## Matching a target minimum direct gap within crystals that contain gallium

One candidate at a time, r2SCAN runs in GPAW 26.7.0 look for a crystal among 13 crystals that contain gallium with a minimum direct gap of 2.13 eV, within 0.09 eV. All crystal structures had been relaxed with another method, PBEsol, before these runs. Each candidate's mean atomic mass is known beforehand and listed below.

```
candidate,structure,mean atomic mass (u)
AlGa2P3,P6_3mc,43
Ga2InAs2P,P3m1,73
ScGa2N3,P3m1,38
Al2GaP3,Imm2,36
YGaN2,R-3m,47
AlGa5N6,P3m1,38
Ga2CdS4,spinel,54
AlGa2AsP2,Imm2,51
GaIn2AsP2,I-4m2,73
Al2GaInN4,P-42m,37
AlGaSe3,Pmn2_1,67
Al2GaInSb4,P3m1,91
GaBO3,R-3c,26
```

Earlier results for crystals that contain gallium show that a higher mean atomic mass mostly goes with a smaller minimum direct gap, which guides the choice. First candidate: GaIn2AsP2, with a minimum direct gap of 0.91 eV. To go up, the next choice is Ga2CdS4, whose mean atomic mass of 54 u is lower. It gives 2.14 eV. With this result the search has found its crystal, after two runs.